Matching a target Young's modulus within crystals of space group R3m that contain selenium

The aim is to find, among 13 crystals of space group R3m that contain selenium, a crystal with a Young's modulus of 51.99 GPa, to within 1.00 GPa. Each candidate is calculated in turn with PET-MAD-S 1.6+D3(BJ) in UPET 0.3.1.

Earlier calculations supply the following mean nearest-neighbour distances for the candidates.

| candidate | mean nearest-neighbour distance (Å) |
|---|---|
| MgHgTeSe | 2.68 |
| Bi3SbSe6 | 2.87 |
| Zn2CdHgSe4 | 2.51 |
| Bi2TeSeS | 2.95 |
| Zn2Hg2SeS3 | 2.43 |
| ZnSnSe2 | 2.54 |
| In2SeS | 2.58 |
| ScBiTe2Se | 2.90 |
| BeCdSeS | 2.23 |
| Cd7Se3S4 | 2.56 |
| Zn3Be2SeS4 | 2.20 |
| Zn2TeSe | 2.49 |
| MgZn6Se7 | 2.45 |

For crystals of space group R3m that contain selenium, earlier results show mean nearest-neighbour distance and Young's modulus mostly moving in opposite directions: a larger mean nearest-neighbour distance usually means a lower Young's modulus. I pick candidates accordingly.

1. The first candidate is Cd7Se3S4, and its Young's modulus comes out as 40.84 GPa.
2. Since the value falls short, I move to a smaller mean nearest-neighbour distance and choose Zn2Hg2SeS3 (2.43 Å). The result is 52.75 GPa.

This crystal meets the target, which ends the search after two runs.